Here the aim is to adjust the biaxial strain in the (0001) plane until the density of InSe (R3m) comes within 0.010 g/cm³ of 5.559 g/cm³. Each run is a calculation with PET-OMat-S+D3(BJ) in UPET. It should be kept in mind that runs are possible at -3, -2, -1 and 0 % and at no other settings.

Our starting point is 0 %, which gives 5.494 g/cm³.

Our result is too low, and we use what is known to decide the next step. As stretching a crystal usually lowers its density, the appropriate setting is -1 %. With it we obtain 5.559 g/cm³.

With this result the target is met within the tolerance. In total the search required two runs.